Search over share of Sb replaced by Bi for a target density in Sb2Te3 (R-3m)

For Sb2Te3 (R-3m), we vary the share of Sb replaced by Bi until the density matches 6.40 g/cm³ within 0.06 g/cm³. All runs use rVV10 in the unnamed plane-wave code. The available settings are limited to 0, 25, 50, 75 and 100 %.

At 100 %, the first calculation yields 7.35 g/cm³. The result at the extreme setting exceeds the target, which leaves settings on a single side. Of these, 75 % is the next to run, and it returns 7.05 g/cm³.

A linear estimate from the last two runs places the target near 21 %. We run the closest available setting, 25 %, and obtain 6.41 g/cm³. This satisfies the tolerance, and the search concludes.